**Locating the biaxial strain in the (0001) plane at which Si3N4 (P31c) reached the desired density**

For Si3N4 (P31c), the aim was to find the biaxial strain in the (0001) plane at which the density came to 3.120 g/cm³, to within 0.005 g/cm³. This was done by calculations with PBE, using VASP 6.6.1. Calculations could be performed at -1, -0.5, 0, +0.5 and +1 %, and at these settings alone.

The first run, at -0.5 %, gave 3.140 g/cm³. The value obtained so far was too high. Since stretching a crystal usually lowers its density, the next run used +0.5 %, which gave 3.094 g/cm³.

A straight line through the last two runs reached the target at about -0.07 %. The nearest available setting was 0 %, which gave 3.117 g/cm³. The result was therefore close enough to the target of 3.120 g/cm³, and no further runs were made.